Target: a bulk modulus of 14 GPa, within 1 GPa. Candidates: 13 crystals that contain rubidium. Method: PET-OMAD-S in UPET 0.3.1, one candidate per run.

Values of mean nearest-neighbour distance for each candidate, from earlier calculations, are listed below.

| candidate | structure | mean nearest-neighbour distance (Å) |
|---|---|---|
| RbZnF3 | cubic perovskite | 2.224 |
| RbBr | rock salt | 3.422 |
| Rb3TaO8 | I-42m | 1.863 |
| CsRb2Cl3 | P-3m1 | 3.376 |
| CsRbI2 | P4/mmm | 3.739 |
| RbI | CsCl type | 3.770 |
| Rb2IBrO6 | R3m | 2.027 |
| Rb2HgO2 | I4/mmm | 2.276 |
| RbK3Cl4 | Pm-3m | 3.165 |
| Rb4ICl3 | Pm-3m | 3.397 |
| Cs3RbBr4 | Pm-3m | 3.558 |
| Rb4ClF3 | Pm-3m | 2.979 |
| RbLiS | P4/nmm | 2.777 |

For crystals that contain rubidium, earlier results indicate that a larger mean nearest-neighbour distance mostly goes with a lower bulk modulus. The next candidate is chosen on this basis.

For Rb4ClF3, the first candidate, the calculated bulk modulus is 24 GPa. The result exceeds the target. The next candidate has a larger mean nearest-neighbour distance: CsRb2Cl3 (3.376 Å), which gives 19 GPa. Since the value is above the target, Cs3RbBr4 is chosen next for its larger mean nearest-neighbour distance of 3.558 Å. It yields 12 GPa. A linear estimate from the last two results gives a mean nearest-neighbour distance of roughly 3.506 Å. The closest remaining candidate is RbBr (3.422 Å), with a result of 12 GPa. Below target. Next is Rb4ICl3, with a smaller mean nearest-neighbour distance (3.397 Å). Result: 14 GPa. The crystal therefore matches the target, and no further candidates are needed.